### Finding a crystal with a target mean nearest-neighbour distance among crystals of two elements

The task is to find a mean nearest-neighbour distance of 3.516 Å, within 0.040 Å, among 15 crystals of two elements. Candidates are calculated one at a time using PBEsol in GPAW.

For every candidate, the mean atomic mass is known beforehand and given below.

| candidate | structure | mean atomic mass (u) |
|---|---|---|
| CrC | rock salt | 32 |
| CuAg | P4/nmm | 86 |
| Sb2Se5 | Fdd2 | 91 |
| Cd3Ge | Fm-3m | 102 |
| Al2Au | I4/mcm | 84 |
| Li3Ag | P6_3/mmc | 32 |
| Cu3Ag | C2/m | 75 |
| TaGa | Cmmm | 125 |
| V2Ga | I4/mmm | 57 |
| CdAu | NiAs type | 155 |
| GeH4 | Cmcm | 15 |
| PtRu2 | CdI2 type | 132 |
| Li3In2 | R-3m | 50 |
| SiSn | Amm2 | 73 |
| SrPb3 | Cu3Au type | 177 |

Earlier results for crystals of two elements show that those with a higher mean atomic mass mostly have a larger mean nearest-neighbour distance. This guides the choice of candidates. We begin with Al2Au, which gives 2.655 Å. Too low. The next choice is CdAu, whose mean atomic mass of 155 u is higher, and its result is 2.771 Å. This is too low, so the next candidate has a higher mean atomic mass: SrPb3, with 177 u. It gives 3.491 Å. This crystal falls within the tolerance and is therefore the match. The search took three runs.